## Setting the volume per atom of HgCdSe2 (P-4m2) by varying the pressure

Which pressure gives HgCdSe2 (P-4m2) a volume per atom of 26.34 Å³, allowing 0.08 Å³? The answer comes from calculations with LDA, run in Quantum ESPRESSO. Runs can only be done at 0, 1, 2, 3 and 4 GPa. Nothing in between is available.

The first run, at 0 GPa, gives 27.59 Å³. The value so far is too high. Since pressure lowers the volume per atom, the next run moves to 2 GPa, which gives 26.72 Å³.

From a linear estimate through the last two points, the target lies near 2.9 GPa. The closest available setting, 3 GPa, yields 26.35 Å³. The target of 26.34 Å³ is met within the tolerance, and the search finishes after three runs.

The following table summarizes every run so far, in chronological order.

<table>
<tr><th>pressure (GPa)</th><th>volume per atom (Å³)</th></tr>
<tr><td>0</td><td>27.59</td></tr>
<tr><td>2</td><td>26.72</td></tr>
<tr><td>3</td><td>26.35</td></tr>
</table>